The question was which strain along [010] under uniaxial stress brings the volume per atom of Si4Ge3Sn3 (Imm2) to 25.90 Å³, give or take 0.01 Å³. I answered it with PBE runs in VASP 6.6.1. We can only run it at -0.75, 0, +0.75 and +1.5 %.

At −0.75 %, the result was 25.63 Å³. The value so far is too low. We know that stretching a crystal usually gives it more volume. So I tried 0 % next. It gives 25.72 Å³.

A straight line through the last two runs reaches the target at about +1.50 %. The nearest available setting is +1.5 %. It gave 25.90 Å³. This lies within the tolerance of the target. The search took three runs.

The table below lists every run in order.

```
strain (%)  volume per atom (Å³)
−0.75                      25.63
0                          25.72
1.5                        25.90
```